Aim: a crystal among 11 crystals that contain zinc with an elastic constant C33 of 162.76 GPa, within 8.00 GPa. Method: SevenNet-l3i5 in SevenNet, one candidate at a time.

The table below lists the volume per atom of each candidate, taken from earlier calculations.

| candidate | volume per atom (Å³) |
|---|---|
| ZnCdO2 (R3m) | 14.642 |
| La6ZnAlC2 (P4/mmm) | 28.285 |
| ZnBeS2 (I-42d) | 17.074 |
| MnZnTe2 (P312) | 24.171 |
| Mg2Zn2SeS3 (P3m1) | 22.563 |
| Zn5Te4Se (I-4m2) | 28.324 |
| MgZn2HgTe4 (I-42m) | 32.529 |
| Zn4PbTe2Se3 (R3m) | 28.459 |
| MgZnGe2O6 (R3) | 10.224 |
| MnZnTeO (P3m1) | 21.074 |
| Zn3Al2O6 (R3m) | 10.895 |

In earlier results for crystals that contain zinc, the ones with a larger volume per atom have mostly shown a lower elastic constant C33. This guides which candidate I try next. For the first candidate, La6ZnAlC2, the result is 96.41 GPa. With the result below the target, I go to a smaller volume per atom and calculate Mg2Zn2SeS3 (22.563 Å³). It gives 100.49 GPa. The last value is too low. I continue with ZnBeS2, whose volume per atom of 17.074 Å³ is smaller, and get 102.19 GPa. Since the result falls short of the target, I choose Zn3Al2O6, with a smaller volume per atom of 10.895 Å³. It yields 315.64 GPa. I estimate with a straight line through the last two results that the target lies at a volume per atom of about 15.321 Å³. The nearest remaining candidate, ZnCdO2 (14.642 Å³), gives 200.14 GPa. Search closed without a match. From the results so far and the rule that guided the search, the wanted crystal should have a volume per atom between 14.642 Å³ and 17.074 Å³, but none of the untried candidates falls in that range. The closest result was that of ZnCdO2, at 200.14 GPa.